Among 15 crystals of four elements, the aim was a band gap of 5.65 eV to within 0.20 eV. Each candidate was calculated in turn with PBE in CP2K. Structural relaxation had been done separately, with PBEsol. The mean atomic mass was already known for each candidate and is listed below.

| candidate | structure | mean atomic mass (u) |
|---|---|---|
| TiNb2VSi4 | Pmm2 | 50 |
| Al2GaInN4 | I-4 | 37 |
| Li2NbOsO6 | R-3 | 39 |
| Sc4ZnCdO8 | F-43m | 35 |
| Sr2TiPbO6 | Fm-3m | 53 |
| La2ScAlO6 | R-3 | 45 |
| Sr2TaBiO6 | Amm2 | 66 |
| LiAlSi2O6 | C2/c | 19 |
| TaW2CN2 | P3m1 | 98 |
| MnFeNiPt | Pmmm | 91 |
| CaTi2PbO6 | R3m | 44 |
| YTi2AlN4 | P-42m | 33 |
| Ag2Pb2TeC | P-6m2 | 128 |
| Ba2TiRuO6 | P4/mmm | 52 |
| Na4TiP2O9 | Cmme | 22 |

Earlier results for crystals of four elements showed that those with a higher mean atomic mass mostly had a smaller band gap, and this guided the choice.

1. The band gap of Ag2Pb2TeC, the first candidate, was 0.00 eV.
2. Since the result was too low, we chose Al2GaInN4, with a lower mean atomic mass of 37 u. It gave 2.11 eV.
3. To bring the value up, we picked LiAlSi2O6, with a lower mean atomic mass of 19 u, and obtained 5.57 eV.

This was the crystal the search had been looking for, found after three runs.